## Reaching a target band gap for Al2AsP (P3m1) by varying the biaxial strain in the (0001) plane

The aim here is to find the biaxial strain in the (0001) plane at which Al2AsP (P3m1) has a band gap of 1.370 eV, to within 0.020 eV, using PBE in VASP 6.6.1. The choice is restricted to the settings 0, +1, +2 and +3 %, since runs are possible at these values only.

The search begins at 0 %, with a result of 1.709 eV. With the first run already at an end of the range and its value too high, there was just one direction left to go. Moving that way to +1 % gave 1.697 eV. Going the right way, but not yet far enough, we take the next run at +2 % and obtain 1.563 eV. From a linear estimate based on the last two runs, the target lies at about +3.4 %. Running at +3 %, the nearest available setting, yields 1.363 eV. Since this lies within the tolerance, no further runs are needed.